## Selecting from crystals that contain tin by density

The search covers 11 crystals that contain tin and looks for a density of 7.7 g/cm³ ± 0.3 g/cm³. Each candidate gets its own SG4 calculation in VASP. Already known for each candidate is the mean atomic mass, listed here:

```
candidate,mean atomic mass (u)
RhSn (NiAs type),110.81
Cu2ZnSnSe4 (I-4),78.38
Sn3PbTe4 (Pm-3m),134.22
Cd2GeSnP4 (Aem2),67.51
CuAgAuSn (Pmmm),121.77
Cd2GeSnP4 (Fmm2),67.51
SnO2 (rutile),50.24
Cu2SnS3 (Imm2),57.00
ZnSnP2 (I-42d),61.51
CdCu2SnTe4 (I-42m),108.58
AuSn (rock salt),157.84
```

Earlier results for crystals that contain tin show a trend: the mean atomic masses and densities mostly rise together. This trend steers the choice of the next candidate.

1. The candidate Cu2SnS3 goes first and gives 4.9 g/cm³.
2. The value is too low. Next comes CdCu2SnTe4, with a higher mean atomic mass of 108.58 u, and it gives 6.1 g/cm³.
3. That is too low, so the next candidate has a higher mean atomic mass: Sn3PbTe4, at 134.22 u. It gives 7.2 g/cm³.
4. A linear estimate points to a mean atomic mass of roughly 145.87 u. The closest remaining candidate is AuSn, with 157.84 u. It yields 11.7 g/cm³.

The search ends without a match. The results so far and the search rule place the wanted crystal at a mean atomic mass between 134.22 u and 157.84 u, but no untried candidate falls in that range. The closest result is that of Sn3PbTe4, at 7.2 g/cm³.